Using SevenNet-l3i5 in SevenNet 0.13.0, we search for the biaxial strain in the (0001) plane at which the in-plane stress of BaNaVF6 (P312) equals 0.51 GPa to within 0.06 GPa. The calculations, however, can be carried out only at -1, -0.5, +0.5 and +1 %, so any answer has to come from among these settings.

Our first run is made at +0.5 % and returns 0.28 GPa. So far the result is too low. Physics tells us that more stretching needs more tensile stress, and following that hint we move to +1 %, where the value comes out at 0.55 GPa. Since this is within the tolerance of the target, the search ends at this point. To reach exactly 0.51 GPa, interpolation between the runs indicates a setting of about +0.926 %.